A search among crystals that contain sulfur for a given minimum direct gap: progress report

The question is which of 10 crystals that contain sulfur has a minimum direct gap of 1.59 eV, within 0.10 eV. We calculate the minimum direct gap with SCAN in VASP, one candidate at a time.

Below is the mean atomic mass of each candidate, which is available before any of the new calculations.

| candidate | mean atomic mass (u) |
|---|---|
| Ba4Te3S (Pm-3m) | 120.5 |
| CaSO4 (F-43m) | 22.7 |
| Cd2SeS (R3m) | 84.0 |
| MgS (P4_2/mnm) | 28.2 |
| TlReS4 (I4_1/amd) | 86.5 |
| ZnS (zinc blende) | 48.7 |
| MgHgS2 (I-42d) | 72.3 |
| PbS2 (I4/mcm) | 90.4 |
| Ba3SeS2 (P-6m2) | 92.5 |
| Cd4TeSe2S (Pm) | 95.9 |

Among crystals that contain sulfur, a higher mean atomic mass has mostly gone together with a smaller minimum direct gap in earlier results. That trend helps decide which candidate to try next. We started with CaSO4, which gives 5.67 eV. That is too high, so the next candidate should have a higher mean atomic mass. We chose Cd4TeSe2S, whose mean atomic mass is 95.9 u, and it gives 0.61 eV. The last two results define a straight line that reaches the target at a mean atomic mass of about 81.7 u. Among those left, Cd2SeS is closest (84.0 u), and its result is 1.04 eV. Drawing a straight line through the last two results, we expect the target at a mean atomic mass of roughly 68.8 u. MgHgS2, with 72.3 u, is the nearest remaining candidate and gives 1.64 eV. The target is reached by MgHgS2, at 1.64 eV. In total the search took four runs.